Determination of the strain along the line at right angles to a shortest lattice vector under uniaxial stress at which WMoS4 (single layer) attains a target electron affinity

For WMoS4 (single layer), the strain along the line at right angles to a shortest lattice vector under uniaxial stress giving an electron affinity of 4.14 eV, with a tolerance of 0.01 eV, was searched for. The calculations were carried out at the PBEsol level using ABINIT 10.8.3. The accessible settings are restricted to 0, +1, +2 and +3 %, and no runs are possible at any other value.

The first run, at 0 %, gave 4.04 eV. A value below the target was obtained in the first run, which used a setting at one end of the range. The search is therefore continued on the one remaining side, with +1 %. The result is 4.09 eV. Drawing a straight line through the last two points yields about +2.0 % for the target. The next run was therefore performed at +2 %, giving 4.15 eV. This lies within the tolerance, and the search is ended.